**A search among crystals that contain zinc for a given minimum direct gap**

To find a crystal among 9 crystals that contain zinc whose minimum direct gap equals 1.0 eV within 0.1 eV, we calculated the minimum direct gap candidate by candidate using LDA in ABINIT 10.8.3. The geometries underlying these results were relaxed with PBEsol in a preceding step. For all candidates, the mean atomic mass is available in advance and is summarized below.

<table>
<tr><th>candidate</th><th>structure</th><th>mean atomic mass (u)</th></tr>
<tr><td>ZnO</td><td>wurtzite</td><td>41</td></tr>
<tr><td>ZnAl2Se4</td><td>I-4</td><td>62</td></tr>
<tr><td>Ca2ZnCl2O2</td><td>I4/mmm</td><td>35</td></tr>
<tr><td>ZnCd2Te3</td><td>P3m1</td><td>112</td></tr>
<tr><td>ZnSnO3</td><td>R32</td><td>46</td></tr>
<tr><td>ZnAlInO4</td><td>R3m</td><td>39</td></tr>
<tr><td>Zn4Te3Se</td><td>P-4m2</td><td>90</td></tr>
<tr><td>MgZnO2</td><td>P3m1</td><td>30</td></tr>
<tr><td>LiZnPS4</td><td>I-4</td><td>33</td></tr>
</table>

Since earlier results for crystals that contain zinc show that a smaller minimum direct gap is mostly found where the mean atomic mass is higher, the search was directed accordingly. The search started with ZnSnO3, whose minimum direct gap comes out as 1.3 eV. The value exceeds the target, and we therefore selected ZnAl2Se4, whose mean atomic mass of 62 u is higher. Its calculation gives 2.1 eV. The result for ZnAl2Se4 did not follow the expected trend and moved away from the target, a reminder that the mean atomic mass is not all that matters. The search went on from there. As the value lies above the target, the search continued with Zn4Te3Se, which has a higher mean atomic mass of 90 u and gives 0.9 eV. With agreement within the tolerance, this crystal is the one sought, found after three runs.